Goal: find the share of Na replaced by Li that gives NaCNO (R3m) an electronic permittivity of 2.42, to within 0.03. Method: PBE in VASP. The available settings are 0, 33.3, 66.7 and 100 %. No other values can be run.

First run: 33.3 %. Result: 2.21. That is below the target. A single run cannot tell the direction, so we also try 100 %. It gives 2.48. The runs at 33.3 % and 100 % lie on opposite sides of the target. A setting between them, 66.7 %, gives 2.34. We stop here with no setting found. The results for 66.7 % and 100 % lie on either side of 2.42, and no setting lies between them. Both miss the tolerance. The closest result is 2.48, from 100 %. The target would be reached at about 86 % on a straight line.